**Transverse speed of sound of crystals that contain mercury: search for a set value**

Task: among 10 crystals that contain mercury, find one with a transverse speed of sound of 0.968 km/s (tolerance 0.030 km/s). Method: PBEsol, in Quantum ESPRESSO 7.5, one candidate per run.

The volume per atom of each candidate is known from earlier calculations:

\begin{tabular}{lr}
\hline
candidate & volume per atom (Å³) \\
\hline
ZnHg2Te3 (I-4m2) & 32.38 \\
Mg2HgS3 (P3m1) & 23.47 \\
HgCdSe2 (Pmn2\_1) & 28.61 \\
LaHg2 (P6/mmm) & 25.26 \\
HgSe (zinc blende) & 28.74 \\
Cd2HgTeS2 (P3m1) & 27.97 \\
AlHgAsSe (R3m) & 25.44 \\
Ba2SrHg3 (P-3m1) & 32.90 \\
NiCu2Hg (P4/mmm) & 13.10 \\
Cs2HgTe2 (Pbam) & 46.63 \\
\hline
\end{tabular}

Trend for crystals that contain mercury from earlier results: larger volume per atom, mostly lower transverse speed of sound. The candidates are chosen accordingly.

Starting with Ba2SrHg3, the transverse speed of sound comes out as 1.419 km/s. The result exceeds the target. Next: Cs2HgTe2, whose volume per atom is larger (46.63 Å³). Result: 0.982 km/s. The result matches the target 0.968 km/s, so this is the crystal looked for. The search stops after two runs.